Target: a pressure of 1.26 GPa for MgI2 (CdI2 type), within 0.05 GPa. The setting to vary is the biaxial strain in the plane normal to [001]. All runs use PBE+D3(BJ) in the unnamed code. The search is limited to -3, -2.5, -2, -1.5, -1, -0.5, +0.5, +1, +1.5, +2, +2.5 and +3 %. Runs cannot be made at any other setting.

First run: at +3 %, the value is −1.04 GPa. So far the result is too low. Since stretching a crystal lowers the pressure in it, the search moves to +2 %. That run gives −0.72 GPa. The last two runs suggest, on a straight line, a setting of about −4.19 %. The nearest available one is −3 %. At −3 %, the value is 1.37 GPa. The target lies between the results at −3 % and +2 %. The next run is at −0.5 %, between them. It gives 0.20 GPa. Between −3 % and −0.5 %, the value passes the target. The run at −1.5 % splits that range. It yields 0.64 GPa. The runs at −3 % and −1.5 % lie on either side of the target. The setting −2 % lies between them. There the value is 0.87 GPa. The target falls between the values at −3 % and −2 %. The next run goes in between, at −2.5 %. The result is 1.11 GPa. The target, 1.26 GPa, sits between two neighbouring settings. These are −3 % and −2.5 %. Each result is outside the tolerance. −3 % gives the nearer value, 1.37 GPa. Interpolating between them gives roughly −2.79 %.